**Finding the biaxial strain in the (001) plane that gives YScIn2N4 (Pm) a chosen effective electron mass**

Target: an effective electron mass of 0.26 mₑ ± 0.01 mₑ for YScIn2N4 (Pm). Setting varied: biaxial strain in the (001) plane. Method: r2SCAN, run in VASP. Runs are possible only at the following settings: -1.5, 0, +1.5 and +3 %.

The first run, at −1.5 %, gives 0.30 mₑ.

The value from the first run, taken at an end of the range, is too high. This leaves the settings on one side only, and 0 % comes next, giving 0.26 mₑ.

The result is close enough to 0.26 mₑ, and the search is complete after two runs.